Here's the question. We have 10 crystals that contain hafnium. Which one has a mean nearest-neighbour distance of 2.10 Å, within 0.02 Å? We calculate the mean nearest-neighbour distance with PBE in SIESTA, one candidate at a time.

What we know going in is the mean atomic mass of every candidate:

| candidate | structure | mean atomic mass (u) |
|---|---|---|
| HfS2 | fluorite | 80.9 |
| Hf2Cd | I4/mmm | 156.5 |
| Hf2CN | R-3m | 95.7 |
| LiLaHf3PbO9 | P3m1 | 68.8 |
| ZrHfO4 | P-42_1m | 55.6 |
| ZrHf2C2N | P-3m1 | 81.0 |
| Hf2TiWN4 | P2/m | 80.6 |
| Mg2HfGeO6 | Cm | 39.6 |
| HfNi2 | cubic Laves | 98.6 |
| Hf2TiWSi8 | C222 | 67.8 |

Earlier results for crystals that contain hafnium show a pattern. Those with a higher mean atomic mass mostly have a larger mean nearest-neighbour distance. We use that to pick the next candidate. Let's begin with Hf2CN. We get 2.30 Å. Too high. So next we want a lower mean atomic mass. That's HfS2, at 80.9 u. It gives 2.69 Å. The result for HfS2 moved away from the target. That goes against the rule of thumb. So the mean atomic mass isn't all that counts. We keep going. With the result above the target, we turned to Mg2HfGeO6, whose mean atomic mass of 39.6 u is lower. It yielded 1.96 Å. The straight line through the last two results hits the target near 47.5 u in mean atomic mass. Of the crystals left, ZrHfO4 is nearest, with 55.6 u. It comes out at 2.10 Å. That does it. The value for ZrHfO4 is 2.10 Å, within range of 2.10 Å.